The task is to pick from 12 crystals that contain lanthanum the one whose shear modulus is 58 GPa, to within 1 GPa. Each candidate in turn is calculated with PET-OMAD-S, using UPET. Each candidate's volume per atom, taken from earlier calculations:

```
candidate          volume per atom (Å³)
LaSc3P4 (Pm-3m)                   20.63
LaAuBiSb (Pmm2)                   26.11
La2Al6AgAu (P4mm)                 20.40
LaGe (Pnma)                       26.07
LaNi2Si2 (I4/mmm)                 15.84
LaPbS2 (P4/mmm)                   25.12
KLaS2 (R-3m)                      28.26
BaLaSi4 (P6/mmm)                  22.60
La2ZnPd2Sn (Pc)                   23.02
La3YSe4 (Pm-3m)                   26.27
KLaTe2 (R-3m)                     37.72
LiLaAg2 (P4/mmm)                  22.92
```

Among crystals that contain lanthanum, those with a larger volume per atom mostly have a lower shear modulus, according to earlier results. The search follows this.

1. La2Al6AgAu is tried first. Its shear modulus is 39 GPa.
2. The result falls short of the target, so a smaller volume per atom is needed. LaNi2Si2 has 15.84 Å³ and gives 58 GPa.

That matches the target of 58 GPa. The search ends here.